Calculations with PBEsol in VASP were used to determine at which biaxial strain in the (001) plane the volume per atom of Ga2Ag2SeS3 (P1) came to 21.474 Å³, within 0.050 Å³. Only the settings -1.2, 0, +1.2 and +2.4 % were available for the runs.

Starting at 0 %, the first result was 21.726 Å³. At this stage the result was too high. It is known that stretching a crystal usually gives it more volume, so the search moved to −1.2 %. There the value was 21.444 Å³.

This met the target within the tolerance, which concluded the search. By interpolation between the runs, the value of exactly 21.474 Å³ would have been obtained at about −1.07 %.